The goal is a minimum direct gap of 2.67 eV for SrO2 (Cmcm), within 0.01 eV. The setting varied is the biaxial strain in the (001) plane. Calculations use PBEsol in CP2K 2026.2. Only the settings -1, 0, +1 and +2 % are available for runs.

The starting setting is 0 %. The calculated value there is 2.77 eV.

This value is too high. A single run does not show which direction lowers it. A second run is therefore made at +1 %. It gives 2.72 eV.

The last two results define a straight line. This line meets the target at about +2.0 %. The next run uses the nearest setting, +2 %, and gives 2.67 eV.

This value lies within the tolerance. The search is complete after three runs.